The aim was to find the biaxial strain in the (0001) plane at which the mean nearest-neighbour distance of GaBPN (P-6m2) came to 1.857 Å, within 0.004 Å. The runs used PBE+D3(BJ) in VASP. Only a fixed set of settings was available for the simulations: -2.4, -1.2, 0, +1.2 and +2.4 %.

The initial run was made at 0 % and gave 1.847 Å. The value so far was too low. Since stretching a crystal usually moves its atoms apart, the next run used +1.2 %, which gave 1.869 Å. Although 1.857 Å fell between the values for 0 % and +1.2 %, neither was within the tolerance, and no setting lay between them. 0 % was the closer, giving 1.847 Å. A straight-line estimate between the pair placed the target at about +0.5 %.